Using PBEsol in the unnamed code, I calculate the elastic constant C13 of 13 crystals that contain copper one by one until one comes to 96 GPa, within 5 GPa.

For each candidate, the volume per atom is known from earlier work, and I collect the values in the following table.

```
candidate              volume per atom (Å³)
Al3NiCu2 (P-3m1)                     12.417
Al3NiCuRu (P3m1)                     12.625
ZnCuAgSiS4 (I-4)                     18.821
In2CuBiSe2 (I-4m2)                   28.259
CuIr (WC type)                       13.015
AlCuPt2 (I-4m2)                      13.857
Na2CuPS4 (I-4)                       20.456
CuAuPd2Sn (P3m1)                     17.488
Al2CuAgTe4 (I-42m)                   28.293
SrCu2SiS4 (I-42m)                    19.169
Ti2Al2NiCu2Pt (P-4m2)                13.440
Cu5Pt3 (R-3m)                        12.970
YCuTe2 (I-42d)                       31.921
```

In earlier results for crystals that contain copper, the volume per atom and the elastic constant C13 mostly move in opposite directions: a larger volume per atom usually means a lower elastic constant C13. I let this guide the search.

For AlCuPt2, the first candidate, I get an elastic constant C13 of 182 GPa.

Too high. The next candidate should have a larger volume per atom, so I pick In2CuBiSe2 (28.259 Å³), which gives 43 GPa.

By a straight line through the two latest results, the target should lie at a volume per atom near 22.768 Å³. The remaining crystal closest to this is Na2CuPS4 (20.456 Å³). Its result is 35 GPa.

Against the rule of thumb, Na2CuPS4 takes me further from the target. The volume per atom alone does not decide the result, and I go on. I need a higher value, so I go to a crystal with a smaller volume per atom. For CuAuPd2Sn, with 17.488 Å³, I get 94 GPa.

With this result I have found the crystal I was looking for.